Selection from crystals that contain potassium by band gap

Calculations with G0W0@PBE in ABINIT 10.8.3 are performed on one candidate at a time to find which of 9 crystals that contain potassium has a band gap of 8.6 eV, within 0.2 eV. Prior to these calculations, the structures were relaxed with PBE. The mean atomic mass is already known for each candidate and is listed in the following table.

```
candidate,structure,mean atomic mass (u)
KI,CsCl type,83.0
KCl,zinc blende,37.3
K2BrCl,P4/mmm,48.4
KClO3,R3m,24.5
KNaSe,half-Heusler,47.0
KTaSO2,P4/mmm,56.8
K2Ca2AsP,P4mm,44.0
KCl,P6_3/mmc,37.3
KLiH2O2,Pm,13.3
```

In earlier results for crystals that contain potassium, crystals with a higher mean atomic mass were mostly found to have a smaller band gap, and this was taken into account in choosing the next candidate.

Calculation of K2BrCl as the first candidate yields 7.3 eV. The value is too low, and KCl (P6_3/mmc), having a lower mean atomic mass of 37.3 u, is therefore examined. It gives 7.8 eV. From a straight line through the last two points, the target is expected near a mean atomic mass of 19.5 u. Among those remaining, KClO3 (24.5 u) is nearest, and its calculation gives 8.5 eV. This crystal meets the target within the tolerance and is thus the one being looked for.